## Target lattice parameter a of Sb2TeSe2 (R3m): scan in share of Se replaced by S

At which share of Se replaced by S does Sb2TeSe2 (R3m) reach a lattice parameter a of 7.1089 Å, within 0.0090 Å? This is determined by calculations with PBE+D3(BJ) in VASP. Runs exist for 0, 25, 50, 75 and 100 % only. Other settings are not covered.

The search starts at 50 %, which gives 7.0150 Å.

The value is below the target, and the direction of change is not yet known. A second run at 25 % gives 7.0684 Å.

Fitting a straight line to the last two results puts the target near 6 %. The run at 0 %, the closest available setting, gives 7.1145 Å.

The result matches 7.1089 Å within the tolerance. The search ends after three runs.